Using PET-OMat-S calculations in UPET, one crystal at a time, we look among 12 crystals of space group R3m for a Debye temperature of 343.0 K, within 9.0 K.

The table below lists, for each candidate, the volume per atom obtained in earlier calculations.

| candidate | volume per atom (Å³) |
|---|---|
| AlIn6Sb4P3 | 31.167 |
| CoNi2Cu | 11.018 |
| Al3GaSbAs3 | 25.190 |
| HfFe2MoSb2 | 17.811 |
| Hf2NbMoC4 | 11.664 |
| NbSi3Ge3C | 18.669 |
| Zn4HgS5 | 21.431 |
| Al2NiCu4Ag | 12.966 |
| Al3In2Sb4P | 30.558 |
| AlCu3Pt | 13.366 |
| Nb3V3Ru2 | 15.297 |
| Zn5Cd2Te6S | 30.025 |

For crystals of space group R3m, earlier results indicate that volume per atom and Debye temperature mostly run against each other. A larger volume per atom tends to mean a smaller value of Debye temperature, and we let this steer the search.

1. The search opens with CoNi2Cu, whose Debye temperature is 451.3 K.
2. The value lies above the target, so the next candidate should have a larger volume per atom. We take NbSi3Ge3C, with 18.669 Å³, and obtain 255.8 K.
3. The straight line through the two latest results meets the target at a volume per atom of about 15.256 Å³. Among the remaining crystals Nb3V3Ru2, with 15.297 Å³, is closest, and its result is 389.9 K.
4. If the last two results are joined by a straight line, the target falls at a volume per atom of about 16.476 Å³. The remaining candidate closest to this is HfFe2MoSb2, with 17.811 Å³, and we find 340.5 K.

This crystal is therefore the one we were looking for.